Aim of this series: the pressure giving ScNbO4 (P-4m2) a minimum direct gap of 2.62 eV within 0.01 eV, found from runs with rSCAN in VASP. Runs were possible only at 0, 3, 6 and 9 GPa.

A first calculation at 0 GPa gave 2.56 eV. The first run had used a setting at one end of the range, and its result was too low. Only settings on one side were left, so 3 GPa came next. It gave 2.59 eV. Fitting a straight line to the last two runs gave about 6.0 GPa. The closest setting on hand, 6 GPa, was run next and gave 2.62 eV. That met the target within the tolerance. The search was closed after three runs.